Among 9 crystals of space group Pmmm that contain silicon, I looked for one with a formation energy of −0.424 eV/atom within 0.050 eV/atom, calculating the formation energy with PBE in VASP for one candidate at a time.

Earlier calculations provide the volume per atom for each of the candidates. These values are collected in the table below.

\begin{tabular}{lr}
\hline
candidate & volume per atom (Å³) \\
\hline
Ti3TaSi4 & 15.0 \\
HfPdWSi & 16.1 \\
TaVSiGe & 15.1 \\
Ta2NbVSi4 & 15.2 \\
Si2SnCO8 & 8.7 \\
ZrHf2MoSi4 & 16.9 \\
W2SiGe & 15.3 \\
Ta2ZnSi & 15.9 \\
SiGe2PbO8 & 10.6 \\
\hline
\end{tabular}

Earlier results for crystals of space group Pmmm that contain silicon show that those with a larger volume per atom mostly have a higher formation energy. I used this trend to guide the choice of candidates.

I started the search with Ta2NbVSi4, whose formation energy came out as −0.257 eV/atom. That is too high. Moving to a smaller volume per atom, I calculated Ti3TaSi4, whose volume per atom is 15.0 Å³, and found −0.453 eV/atom. This matches the target of −0.424 eV/atom within the tolerance, so the search ended here after two runs.